## The biaxial strain in the (0001) plane at which Hg2SeS (P3m1) reaches a target density

We search for the biaxial strain in the (0001) plane that sets the density of Hg2SeS (P3m1) to 8.012 g/cm³ within 0.020 g/cm³. Each run uses r2SCAN+D4 in VASP. Calculations are available only at -3.6, -2.4, -1.2 and 0 %.

Our first run uses −1.2 % and returns 7.807 g/cm³.

The result to date is too low. The next step follows from the fact that stretching a crystal usually lowers its density. Setting −3.6 % gives 8.011 g/cm³.

The search is complete after two runs, as this result lies within the tolerance.